A search over biaxial strain in the (0001) plane for a chosen band gap of Ga3InO6 (R3)

For Ga3InO6 (R3), the question was at which biaxial strain in the (0001) plane its band gap would equal 3.87 eV, to within 0.03 eV. Runs with HSE06@PBE in GPAW were made to answer it. The crystal structures had been relaxed with LDA before these calculations were made. Runs were possible at 0, +1, +2 and +3 % and at no intermediate or further settings.

The search began at +3 %, which gave 3.50 eV. At the outermost setting the value was too low. This left the settings on one side only, and of these +1 % was taken next. It gave 3.89 eV. This was within the tolerance, and the search ended there. According to an interpolation between the runs, exactly 3.87 eV corresponded to about +1.10 %.